Which of 11 crystals that contain aluminium has a volume per atom of 11.755 Å³, to within 0.600 Å³? We calculate the volume per atom for one candidate at a time, using PET-MAD-S 1.6 in UPET 0.3.1.

For each candidate we already know the mean atomic mass, as shown in the following table.

| candidate | structure | mean atomic mass (u) |
|---|---|---|
| AlGaIn4P6 | Pm | 61.82 |
| Y3AlN4 | I4/mmm | 43.72 |
| LuAl3 | P6_3/mmc | 63.98 |
| Al3SbAs2 | P2/m | 58.76 |
| AlGaO3 | R-3 | 28.94 |
| TiTaAl6 | P4/mmm | 48.84 |
| YSc3Al2N6 | Pm | 30.15 |
| Al3Ga3PN5 | P3m1 | 32.59 |
| Al3GaO6 | R32 | 24.67 |
| AlGa5As6 | R3 | 68.76 |
| Nb6AlSiC4 | P-6m2 | 55.05 |

For crystals that contain aluminium, earlier results indicate that mean atomic mass and volume per atom mostly rise together: those with a higher mean atomic mass tend to have a larger volume per atom. We let this steer the search.

1. The search opens with TiTaAl6, whose volume per atom is 15.611 Å³.
2. We are above the target and therefore move to a lower mean atomic mass. For Y3AlN4, at 43.72 u, we find 13.713 Å³.
3. This is too high, so we turn to a crystal with a lower mean atomic mass: Al3Ga3PN5, whose mean atomic mass is 32.59 u. It gives 12.101 Å³.

With this result the search ends, since the crystal matches the target of 11.755 Å³.